Among 11 crystals of three elements, one with a density within 0.30 g/cm³ of 11.07 g/cm³ is sought. Calculations with PBEsol in VASP 6.6.1 are run for one candidate at a time.

Below, each candidate is shown with its mean atomic mass, which is available in advance.

| candidate | mean atomic mass (u) |
|---|---|
| Co2NiRh (P3m1) | 70 |
| Zn3Cd2Te5 (R3m) | 106 |
| Zn3HgTe4 (Amm2) | 113 |
| ReMoO6 (P4/mbm) | 47 |
| Nb6CoRh (Pm-3) | 90 |
| TaW2N3 (Cm) | 98 |
| SnCO4 (P321) | 32 |
| TaSi6C7 (R3m) | 31 |
| Co5NiIr2 (C2/m) | 92 |
| LuZrRu2 (Heusler) | 117 |
| YPt2Si2 (P4/nmm) | 107 |

For crystals of three elements, earlier results suggest that the density is mostly higher where the mean atomic mass is higher. Candidates are chosen with this in mind.

First in line is ReMoO6, with a density of 5.84 g/cm³. With the result too low, Nb6CoRh follows, having a higher mean atomic mass of 90 u. It gives 9.20 g/cm³. A linear estimate from the last two results gives a mean atomic mass of about 114 u. With 113 u, Zn3HgTe4 is the closest of the remaining crystals, and it yields 6.38 g/cm³. This does not fit the rule of thumb: the result for Zn3HgTe4 is further from the target, showing that mean atomic mass alone does not settle it. The search continues. With the result too low, LuZrRu2 follows, having a higher mean atomic mass of 117 u. It gives 11.27 g/cm³. Here the search is complete. This is the crystal that matches 11.07 g/cm³.